The question is at which biaxial strain in the (110) plane the mean nearest-neighbour distance of NiSi3P4 (I-42m) reaches 2.1936 Å. A tolerance of 0.0004 Å is allowed. Calculations with SevenNet-l3i5+D3(BJ) in SevenNet answer it. The search is limited to the settings -0.75, 0, +0.75 and +1.5 %.

A run at 0 % comes first. It returns 2.1922 Å. The value so far is too low. We know that stretching a crystal usually moves its atoms apart. The next setting is therefore +0.75 %. It gives 2.1944 Å. The settings 0 % and +0.75 % are neighbours. The target 2.1936 Å lies between their results. Neither result is within the tolerance. The closest is +0.75 %, with 2.1944 Å. A straight line between the two results reaches the target at about +0.48 %.